Biaxial strain in the (001) plane as a route to a target volume per atom in CsSnBr3 (cubic perovskite)

At what biaxial strain in the (001) plane does the volume per atom of CsSnBr3 (cubic perovskite) reach 39.643 Å³ within 0.080 Å³? Runs with PBEsol in GPAW 26.7.0 settle this. Calculations are available only at 0, +0.8, +1.6 and +2.4 %, so the answer must be chosen from these settings.

The first run, at 0 %, gives 38.611 Å³. It is known that stretching a crystal usually gives it more volume. The present value is too low, so the search moves to +1.6 % and obtains 39.684 Å³. The target of 39.643 Å³ is thereby reached within the tolerance, after two runs in total.